Search over biaxial strain in the (0001) plane for a set mean nearest-neighbour distance in AlIn2SbAs2 (P3m1)

For AlIn2SbAs2 (P3m1), at which biaxial strain in the (0001) plane does the mean nearest-neighbour distance come to 2.5730 Å within 0.0010 Å? This is settled by PBEsol calculations in VASP. For reference, the available settings are -2.4, -1.6, -0.8 and 0 %, and no others.

The first run, at 0 %, gives 2.5836 Å. −1.6 % was chosen next because stretching a crystal usually moves its atoms apart and the last value was too high. It comes out at 2.5708 Å. Between −1.6 % and 0 % the value passes the target, so −0.8 % is tried next. Result: 2.5770 Å. Closing this one unmatched. −1.6 % is the closest result (2.5708 Å), but like its neighbour it sits outside the tolerance. Since 2.5730 Å lies between the results for −1.6 % and −0.8 %, a straight-line estimate puts it at about −1.32 %.